### Determination of the share of Cu replaced by Ag that yields a target density in LiCuS (P4_2/mmc)

Using the unnamed code at the PBEsol level, we search for the share of Cu replaced by Ag at which the density of LiCuS (P4_2/mmc) equals 4.20 g/cm³ within 0.04 g/cm³. Calculations could be carried out only at 0, 25, 50, 75 and 100 %.

We begin at 75 %, which gives 4.57 g/cm³. The result exceeds the target. As the direction of the dependence is not yet known, a further run at 25 % is performed, yielding 4.27 g/cm³. The last step went in the right direction but not far enough, so the next run is made further on, at 0 %. It gives 4.08 g/cm³. The search concludes without a suitable setting. Between the neighbouring settings 0 % and 25 % the result passes through the target of 4.20 g/cm³, yet neither value is within the tolerance. Of the two, 25 % comes closest, with 4.27 g/cm³, and a linear estimate places the target at roughly 16 %.